**Finding the share of Cr replaced by Mo at which Cr3Si (Pm-3n) reaches a wanted density of states near the Fermi level**

This search targets a density of states near the Fermi level of 0.697 states/eV per atom (within 0.004 states/eV per atom) for Cr3Si (Pm-3n), varying the share of Cr replaced by Mo. All runs use PBEsol in GPAW. All structures had been relaxed with PBE before these calculations. Runs can be performed at 0, 33.3, 50, 83.3 and 100 %, but not at any intermediate setting.

The first calculation, at 33.3 %, yields 0.688 states/eV per atom. The value is below the target. A second run at 0 % is needed to find the direction, and gives 0.707 states/eV per atom. The target of 0.697 states/eV per atom lies between the results for 0 % and 33.3 %, which are neighbouring settings, but neither is within the tolerance. The closest is 33.3 %, with 0.688 states/eV per atom. A straight line between the two results reaches the target at about 18 %.